Task: find the biaxial strain in the (0001) plane at which ZnS (wurtzite) has a minimum direct gap of 3.305 eV (tolerance 0.004 eV). Calculations are run with HSE03 in VASP 6.6.1. The calculations used structures previously relaxed with PBEsol. The available settings are limited to -0.8, 0, +0.8 and +1.6 %.

The search begins at 0 %, which gives 3.323 eV. This is too high. The direction is not known from one run, so a second run is made at −0.8 %. It gives 3.329 eV. The last step went the wrong way, so +1.6 %, on the other side, is tried next. It gives 3.240 eV. The results at 0 % and +1.6 % bracket the target. +0.8 %, between them, gives 3.306 eV. The result lies within the tolerance of the target, so the search was ended after four runs. For exactly 3.305 eV, interpolation between runs gives about +0.812 %.